Determination of the strain along [001] under uniaxial stress at which ScInCu2O4 (C2/m) attains a specified density

A value of the strain along [001] under uniaxial stress is sought for which ScInCu2O4 (C2/m) has a density of 5.463 g/cm³, within 0.004 g/cm³. The density is calculated with r2SCAN using VASP 6.6.1. Calculations are available only at the settings -1.5, -0.75, 0, +0.75 and +1.5 %.

The first run, at -1.5 %, gives 5.505 g/cm³. The current value being too high, the next setting is taken on the side indicated by the fact that stretching a crystal usually lowers its density. At -0.75 %, 5.484 g/cm³ is found.

The last two runs, joined by a straight line, put the target at roughly 0.00 %. The run is made at 0 %, the nearest available setting, and gives 5.463 g/cm³. With this result inside the tolerance, the search is complete after three runs.